The target was a density of 12.1 g/cm³ for SrPt2 (cubic Laves), with a tolerance of 0.2 g/cm³, and the setting to find was the share of Pt replaced by Pd. All runs used r2SCAN in VASP 6.6.1. Runs were possible at 0, 25, 50, 75 and 100 % and at no other settings.

At 50 %, the first result was 10.7 g/cm³. Too low, and one point was not enough to know the direction. A second run at 0 % gave 13.2 g/cm³.

The last two runs, joined by a straight line, pointed to about 22 %. The closest setting I could use was 25 %, and it gave 12.0 g/cm³. That matched the target of 12.1 g/cm³ within the tolerance, so I stopped.